We determine at what biaxial strain in the (001) plane the mean nearest-neighbour distance of Rb2S (antifluorite) comes to 3.358 Å within a tolerance of 0.002 Å. The calculations are carried out with PBE+D3(BJ) in CP2K 2026.2. Runs are available at -1.6, -0.8, 0, +0.8 and +1.6 % and at no other setting.

We begin at 0 %, where the calculation yields 3.347 Å.

As the current result is too low and stretching a crystal usually moves its atoms apart, the search continues on the side this indicates, with +0.8 %. That run gives 3.359 Å. That is close enough to the target, so the search stops at this point, having taken two runs.